# The in-plane stress of AlSb (zinc blende) as a function of biaxial strain in the (110) plane

At which biaxial strain in the (110) plane does the in-plane stress of AlSb (zinc blende) come to -1.070 GPa, within 0.200 GPa? We answer this with PET-OMAD-S calculations in UPET 0.3.1. Calculations are available only at -1.5, -0.75, +0.75 and +1.5 %.

At -1.5 %, the first calculation yields -1.594 GPa. It is known that more stretching needs more tensile stress. As the result was too low, the search moved to -0.75 % and obtained -0.786 GPa. The search ends unsuccessfully: -1.5 % and -0.75 % are neighbours whose results enclose -1.070 GPa, yet both miss the tolerance. Interpolating linearly gives about -1.01 %. Of the two, -0.75 % is closer, at -0.786 GPa.